## Finding the strain along [110] under uniaxial stress that gives LaTa2AgO7 (I-4m2) its target density

This memo tracks a search: for LaTa2AgO7 (I-4m2), what strain along [110] under uniaxial stress brings the density to 7.13 g/cm³ within 0.01 g/cm³? Each run uses PBE in Quantum ESPRESSO. The settings available for runs are -2, -1, 0, +1 and +2 %, and only those.

Our first run is at 0 %. It comes out at 7.18 g/cm³. So far the result is too high. We know that stretching a crystal usually lowers its density, so that points to +2 % as the next setting. It gives 7.14 g/cm³. The search ends here, since this is within the tolerance. Total: two runs.